# Finding the pressure that gives Sr2MoO4 (I4/mmm) a chosen lattice parameter a

Here we want to know what pressure brings the lattice parameter a of Sr2MoO4 (I4/mmm) to 3.826 Å, within a tolerance of 0.003 Å. Each step is a calculation with PBEsol using VASP 6.6.1. In this tutorial, the only settings we can run are 0, 2, 4 and 8 GPa.

Our first try is at 0 GPa, and it gives 3.879 Å. So far the value is too high. Since pressure usually shortens the lattice parameters, the next setting should lie on the side this points to, so we try 2 GPa. It gives 3.864 Å. From the last two runs, a linear estimate puts the target at roughly 7.1 GPa. We take 8 GPa, the nearest available setting, and obtain 3.825 Å. Here the result matches the target of 3.826 Å within the tolerance, and the search ends.